I wanted to find the strain along the line at right angles to a shortest lattice vector under uniaxial stress at which C (single layer) has a mean nearest-neighbour distance of 1.4089 Å, give or take 0.0010 Å, and used PBEsol in VASP 6.6.1 to get there. I can only run the calculations at -2, -1, 0, +1 and +2 %, so the answer has to come from one of those settings.

I started at 0 % and got 1.4207 Å. At this point the value is too high. Since stretching a crystal usually moves its atoms apart, I moved to -1 %, which gave 1.4095 Å. That is within the tolerance, so I stopped there.